# Matching a wanted ionisation energy with one of the films with (110) faces

To find which of 12 films with (110) faces has an ionisation energy of 5.12 eV, within 0.09 eV, we run PBE calculations in GPAW on one candidate at a time. All structures had first been relaxed with a separate method, PBEsol.

Here is the band gap of each candidate, as found in earlier calculations.

| candidate | crystal structure | film | band gap (eV) |
|---|---|---|---|
| GaN(110) | zinc blende | 6.4 Å | 1.715 |
| SiO2(110) | rutile | 14.8 Å | 3.799 |
| ZrNF(110) | half-Heusler | 5.5 Å | 2.535 |
| Li4PC2N3(110) | Amm2 | 8.0 Å | 3.048 |
| Mg2ZnSnO4(110) | – | 8 Å, Sn at the surface | 1.907 |
| SrF2(110) | fluorite | 10.2 Å | 5.499 |
| ScAlGaN3(110) | I4mm | 6.5 Å | 1.487 |
| LiAgTe(110) | half-Heusler | 11.5 Å | 1.153 |
| In5Bi2Sb3(110) | – | 12 Å, Bi at the surface | 0.506 |
| PbS(110) | rock salt | 4.2 Å | 1.747 |
| Ga2BiSb(110) | – | 9 Å, Sb at the surface | 0.358 |
| Ga5As2P3(110) | – | 10 Å, As at the surface | 0.856 |

We can use a trend from earlier results: in films with (110) faces, a larger band gap usually comes with a higher ionisation energy. Candidate one is PbS(110), and its ionisation energy is 4.64 eV. Too low. We pick a crystal with a larger band gap, ZrNF(110) (2.535 eV), and get 4.87 eV. A linear estimate from the last two results points to a band gap near 3.392 eV. The closest remaining candidate is Li4PC2N3(110), at 3.048 eV, which gives 4.89 eV. The result is below the target, so we move to a larger band gap. The crystal SiO2(110), at 3.799 eV, gives 7.76 eV. After four runs, we stop. The results and the search rule point to a band gap between 3.048 eV and 3.799 eV for the wanted crystal. No candidate left untried has a value there. The nearest we found was 4.89 eV, for Li4PC2N3(110).